For Fe6Ni5Pt (P4/mmm), the aim was to find the strain along [110] under uniaxial stress at which the density came to 9.92 g/cm³, to within 0.01 g/cm³. This was done by calculations with PET-OMat-S, using UPET. Calculations could be performed at -1.6, -0.8, 0, +0.8 and +1.6 %, and at these settings alone.

Starting at 0 %, the calculation gave 9.72 g/cm³. Because stretching a crystal usually lowers its density, and the value up to this point was too low, −1.6 % was taken as the next setting. It yielded 9.92 g/cm³. With this value inside the tolerance, the search was complete after two runs.